Question: at which strain along [111] under uniaxial stress does the volume per atom of MgS (zinc blende) reach 22.764 Å³, within 0.010 Å³? Calculations with PBE+D3(BJ) in CP2K answer it. Runs can be made only at -0.75, 0, +0.75 and +1.5 %. Settings in between cannot be run.

Start at +0.75 %. Result: 22.864 Å³. Because stretching a crystal usually gives it more volume and the current value is too high, the next setting to try is -0.75 %. This yields 22.680 Å³. Draw a straight line through the last two results. It meets the target at roughly -0.07 %. Next run: 0 %, giving 22.771 Å³. The result is close enough to the target 22.764 Å³. No further run is needed.

The table lists all runs described above, in the order they were made.

```
strain (%)  volume per atom (Å³)
0.75                      22.864
-0.75                     22.680
0                         22.771
```